### Tuning the Debye temperature of MgPdSb (half-Heusler) by share of Pd replaced by Ag

Calculations with PET-OMAD-S in UPET were used to determine at which share of Pd replaced by Ag the Debye temperature of MgPdSb (half-Heusler) came to 242.10 K, within 1.00 K. Runs were possible at 0, 25, 50 and 75 % and at no intermediate or further settings.

Starting at 50 %, the first result was 238.79 K.

Too low a value had been obtained, and with only one run the direction was unclear. At 75 %, the second run gave 215.33 K.

That step moved away from the target, and a run on the other side, at 25 %, gave 245.72 K.

No setting met the tolerance. The neighbouring settings 25 % and 50 % bracketed the target of 242.10 K, and the nearer result came from 50 %, at 238.79 K. Linear interpolation between them placed the target at about 38 %.